The search seeks, among 9 point defects in crystals that contain boron, one with a substitution energy of 1.47 eV to within 0.10 eV, calculating each candidate in turn with LDA in CP2K.

From earlier calculations, the candidates have the following changes in volume per atom.

| candidate | crystal structure | defect | change in volume (%) |
|---|---|---|---|
| AlBSb2 | R3m | Zn-doped, cell of 28 atoms | 1.961 |
| Al3Ga4BAs4N4 | P3m1 | Se-doped, cell of 32 atoms | 0.596 |
| GaBAs2 | R3m | Sn-doped, cell of 28 atoms | 1.723 |
| BSb | zinc blende | Ga-doped, cell of 54 atoms | 1.950 |
| Al3BAs2P2 | P3m1 | Zn-doped, cell of 32 atoms | 2.426 |
| Ca3BN3 | P4/mmm | C-doped, cell of 28 atoms | -0.010 |
| Al2B3As5 | R3m | S-doped, cell of 30 atoms | 0.268 |
| ScB2 | P6/mmm | O-doped, cell of 24 atoms | 0.333 |
| VB2 | P6/mmm | Mo-doped, cell of 24 atoms | 1.793 |

Among point defects in crystals that contain boron, a larger change in volume per atom has mostly gone with a lower substitution energy in earlier results. The choice of candidates follows this rule.

The first candidate, Zn-doped Al3BAs2P2, gives a substitution energy of -0.84 eV. To raise the result, Sn-doped GaBAs2, with a smaller change in volume per atom of 1.723 %, is calculated next: 1.76 eV. From the last two results, a linear estimate gives a change in volume per atom of about 1.801 %. The closest candidate left is Mo-doped VB2 (1.793 %), which gives 1.46 eV. The search ends here, as this crystal fulfils the requirement.